Finding the pressure that gives Al2GaSbAs2 (I-4m2) a desired lattice parameter c

Calculations with PBE in Quantum ESPRESSO are used to determine the pressure at which Al2GaSbAs2 (I-4m2) reaches a lattice parameter c of 17.498 Å, allowing a deviation of 0.020 Å. Calculations are available only at 0, 2, 4 and 6 GPa, so the answer can be given only in terms of these settings.

Starting at 0 GPa, the first run returns 17.694 Å.
The value obtained so far is too high, and since pressure usually shortens the lattice parameters, the next run was placed at 4 GPa, which gave 17.346 Å.
The last two runs, joined by a straight line, suggest that the target lies at about 2.3 GPa. The next run therefore uses 2 GPa, the nearest setting available, and gives 17.508 Å.
Since this agrees with the target of 17.498 Å within the tolerance, no further runs are needed.